Searching among crystals that contain scandium for a given formation energy

This search looked for a crystal among 9 crystals that contain scandium with a formation energy of -2.7998 eV/atom, within 0.0500 eV/atom. The formation energy was computed one candidate at a time, with PBE in GPAW 26.7.0. The following table gives the volume per atom of the candidates, which had been calculated earlier.

```
candidate	volume per atom (Å³)
Sc3Hf3FeTe2 (Amm2)	21.1
CuScO2 (P4/mmm)	10.7
RbScCuN2 (P-4m2)	19.1
ScInGeTe4 (Cccm)	30.4
ScZr3Si4 (Imm2)	17.7
ScCuF4 (R-3m)	12.3
Sc2BeP2Te (P-6m2)	24.3
ScAuGe (half-Heusler)	20.7
ScGa (CsCl type)	18.9
```

Among crystals that contain scandium, a larger volume per atom had mostly come with a higher formation energy in earlier results, so this trend was followed when picking candidates. I started with ScInGeTe4, which gave -0.4507 eV/atom. The value was too high. The next candidate therefore had a smaller volume per atom: ScCuF4, with 12.3 Å³, which gave -2.7689 eV/atom. This was the crystal that was being looked for, so the search ended.